The target was a volume per atom of 19.055 Å³ for Sr2HN (R-3m), within 0.020 Å³, reached by varying the strain along [11-20] under uniaxial stress. The calculations used PBEsol in ABINIT 10.8.3. Runs were possible only at -1.2, 0, +1.2 and +2.4 %.

The first run, at 0 %, gave 19.168 Å³. It is known that stretching a crystal usually gives it more volume. Because the current value was too high, −1.2 % was chosen next. It gave 19.041 Å³. This was within the tolerance, and the search for 19.055 Å³ ended after two runs.